Calculations with PBE (GPAW 26.7.0) were run on one candidate after the other to find which of 13 crystals that contain aluminium has a Fermi velocity of 2.85 ×10⁵ m/s, with a tolerance of 0.30 ×10⁵ m/s. The volume per atom of each candidate, known from earlier calculations, is listed in the following table.

| candidate | structure | volume per atom (Å³) |
|---|---|---|
| Al2Mo | I4/mmm | 15.468 |
| NbAl2 | I4/mmm | 16.538 |
| Al2Pd | antifluorite | 17.544 |
| Al2PBr | R-3m | 20.806 |
| Ta2AlGa | Cmmm | 16.776 |
| AlAu2 | I4/mmm | 17.069 |
| VAl3 | I4/mmm | 14.802 |
| AlNi | Pmmn | 12.625 |
| AlGeAsSe | P4/mmm | 20.284 |
| AlCuRu | I4mm | 13.348 |
| TaAlCoCu | P4mm | 13.538 |
| TiAlW | P-6m2 | 16.008 |
| Al2Rh | P4/mmm | 17.098 |

Earlier results for crystals that contain aluminium show that those with a larger volume per atom mostly have a higher Fermi velocity. This trend guided the choice of candidates.

Calculation starts with Ta2AlGa, which gives 5.54 ×10⁵ m/s.

The value lies above the target. The search therefore moves to VAl3, whose volume per atom of 14.802 Å³ is smaller, and obtains 2.12 ×10⁵ m/s.

From a straight line through the two most recent results, the target corresponds to a volume per atom of roughly 15.223 Å³. The nearest remaining candidate, Al2Mo (15.468 Å³), gives 3.03 ×10⁵ m/s.

Because this result lies within the tolerance, this crystal is the one sought, identified after three runs.